Which of 9 crystals of space group P3m1 comes to an effective electron mass of 0.385 mₑ, within 0.010 mₑ, was determined through successive PBE calculations in Quantum ESPRESSO 7.5, one candidate per run. The crystal structures used in these calculations had previously been relaxed with PBEsol.

Values of the minimum direct gap from earlier calculations are available for all candidates and are given in the table.

| candidate | minimum direct gap (eV) |
|---|---|
| ZnCdHgS3 | 0.55 |
| GaB3P2N2 | 0.59 |
| Al2InAs3 | 0.84 |
| B3AsPN | 0.30 |
| Al2InSb3 | 0.68 |
| ScGaO3 | 2.81 |
| Zn2Cd4SeS5 | 0.75 |
| Al2InP3 | 1.93 |
| YScInN3 | 2.04 |

Among crystals of space group P3m1, a larger minimum direct gap has in earlier results mostly gone with a larger effective electron mass, which served as a guide in choosing the next candidate.

The initial candidate, B3AsPN, has a calculated effective electron mass of 0.323 mₑ.

As the value is below the target, GaB3P2N2 is chosen next for its larger minimum direct gap of 0.59 eV, and it gives 0.348 mₑ.

A straight line through the last two results puts the target at a minimum direct gap of about 1.02 eV. Of the remaining candidates, Al2InAs3 comes closest with 0.84 eV, and it gives 0.069 mₑ.

The result for Al2InAs3 moved away from the target, contrary to the rule of thumb, which shows that the minimum direct gap is not the only factor. Since the value falls short of the target, the next candidate is ScGaO3, whose minimum direct gap is larger at 2.81 eV. Its result is 0.391 mₑ.

This crystal is therefore the one that was sought, and the search ended there.